**Finding the strain along [100] under uniaxial stress that gives SiGe2Sn3 (Cm) a chosen density**

We want to know at which strain along [100] under uniaxial stress the density of SiGe2Sn3 (Cm) comes to 5.332 g/cm³, allowing a deviation of 0.005 g/cm³. Calculations with PBEsol in VASP give the answer. The set of allowed settings is limited to -3.6, -2.4, -1.2 and 0 %.

The first run, at -1.2 %, gives 5.295 g/cm³. To correct a value that is too low, we use the fact that stretching a crystal usually lowers its density. This leads to -3.6 %, and the run gives 5.365 g/cm³.

If we draw a straight line through the last two results, it meets the target at roughly -2.5 %. We use the closest setting, -2.4 %, and obtain 5.330 g/cm³. That is close enough to 5.332 g/cm³, and no further runs are needed.